Among 10 films with (10-10) faces, the one with a surface energy of 2.3 J/m² is to be found, to within 0.1 J/m². The candidates are calculated one at a time in Quantum ESPRESSO with PBE. Earlier calculations have provided the mean nearest-neighbour distance of all candidates. They are collected in the following table.

| candidate | crystal structure | film | mean nearest-neighbour distance (Å) |
|---|---|---|---|
| BN(10-10) | wurtzite | 11.1 Å | 1.515 |
| ZrHfC2(10-10) | R-3m | 5.7 Å | 2.141 |
| HfTaC2(10-10) | R-3m | 4.6 Å | 2.094 |
| ZrTi2N3(10-10) | P-3m1 | 8.0 Å | 2.033 |
| CuPt(10-10) | R-3m | 5.5 Å | 2.591 |
| InP(10-10) | wurtzite | 7.3 Å | 2.526 |
| Ti(10-10) | hcp | 12.7 Å | 2.848 |
| Pb4SeS3(10-10) | R-3m | 3.7 Å | 2.683 |
| Co(10-10) | hcp | 10.8 Å | 2.449 |
| Au(10-10) | hcp | 15.1 Å | 2.849 |

From earlier results it is known that, for films with (10-10) faces, the surface energy is mostly lower when the mean nearest-neighbour distance is larger. This rule, which is limited to films with (10-10) faces, is followed here. First, HfTaC2(10-10) is calculated, and a value of 3.9 J/m² is found. The result lies above the target. For this reason Pb4SeS3(10-10) is taken next, as its mean nearest-neighbour distance is larger (2.683 Å). A value of 0.4 J/m² is obtained. By a linear estimate through the last two points, a mean nearest-neighbour distance of about 2.363 Å would be needed. Of the candidates not yet calculated, Co(10-10) comes nearest, at 2.449 Å, and its result is 2.3 J/m². This result lies within the tolerance, and the search among the crystals is stopped here after three runs.